**Selection from crystals of space group Pmm2 by mean nearest-neighbour distance**

To identify which of 11 crystals of space group Pmm2 reaches a mean nearest-neighbour distance of 2.1264 Å within 0.0300 Å, the mean nearest-neighbour distance is calculated candidate by candidate with PBE as implemented in VASP.

The table below lists the known mean atomic mass of each candidate.

| candidate | mean atomic mass (u) |
|---|---|
| Ni3Ag2AuSn2 | 103.28 |
| TaNb3C2N2 | 63.96 |
| VMoN2 | 43.73 |
| Ag5PdSn2 | 110.40 |
| In2AsP | 83.88 |
| HfVSiGe | 82.54 |
| NbVCN | 42.47 |
| AlCuRu2 | 73.17 |
| Ag2PdSn | 110.22 |
| Ti2NbVSi8 | 38.69 |
| HfNb3Si4 | 71.19 |

For crystals of space group Pmm2, it is known from earlier results that the mean nearest-neighbour distance is mostly larger where the mean atomic mass is higher. This relation served as a guide in the search. The first candidate is Ni3Ag2AuSn2, for which a mean nearest-neighbour distance of 2.7102 Å is obtained. The value is too high, and VMoN2, having a lower mean atomic mass of 43.73 u, is therefore examined. It gives 2.1136 Å. This crystal is therefore the one that was sought, and the search was concluded after two runs.